### Matching a chosen band gap within crystals that contain tin

Aim: among 13 crystals that contain tin, find one with a band gap of 4.824 eV, within 0.100 eV. Candidates are calculated one by one with HSEsol in VASP 6.6.1. Relaxation of the structures was done first, with r2SCAN. Known in advance for every candidate is its mean atomic mass, given here.

```
candidate,mean atomic mass (u)
SrSnO3 (cubic perovskite),50.9
MgSnN2 (R3m),42.8
SnCN2 (R-3m),39.7
SnSb2Te4 (I-4m2),124.7
NbVSn2O8 (Immm),42.4
ZnSn2Pb3Se6 (P4mm),116.5
Si11Sn5 (Pm),56.4
SnO2 (I4_1/amd),50.2
BaAg2SnS4 (I222),75.0
Ca2TiSnO6 (Fm-3m),34.3
Ge2Sn3C3 (R3m),67.2
SiSn (P-6m2),73.4
TiSnPb2O6 (P4/mmm),67.7
```

Earlier results suggest a rule for crystals that contain tin. Those with a higher mean atomic mass mostly show a smaller band gap, and the next candidate is picked accordingly.

The search starts with SnCN2, whose band gap comes out at 1.002 eV.

Since the value is too low, Ca2TiSnO6 is chosen for its lower mean atomic mass of 34.3 u. Its result is 4.839 eV.

Having found the crystal that meets the target, the search stops after two runs.